### Finding the strain along [100] under uniaxial stress that sets the volume per atom of NiI2 (C2/m)

We seek the strain along [100] under uniaxial stress that brings the volume per atom of NiI2 (C2/m) to 29.648 Å³. The tolerance is 0.020 Å³. Calculations use rVV10 in the unnamed code. Calculations are available only at -2.4, -1.6, -0.8 and 0 %.

At -0.8 %, the result is 29.532 Å³. Because stretching a crystal usually gives it more volume, a result that is too low points to 0 %. That setting gives 29.637 Å³. This value is close enough to 29.648 Å³. The search is complete after two runs.